Sought: the biaxial strain in the (001) plane at which PdPt3Mo2 (Pmm2) has a volume per atom of 15.52 Å³, within 0.03 Å³. Calculated with PET-MAD-S 1.6 in UPET 0.3.1. No settings other than -1, 0, +1 and +2 % are available for runs.

Starting at 0 % gives 15.07 Å³. So far the result is too low, and because stretching a crystal usually gives it more volume, the search moves to +2 %: 15.50 Å³. This is within the tolerance. The search is complete after two runs.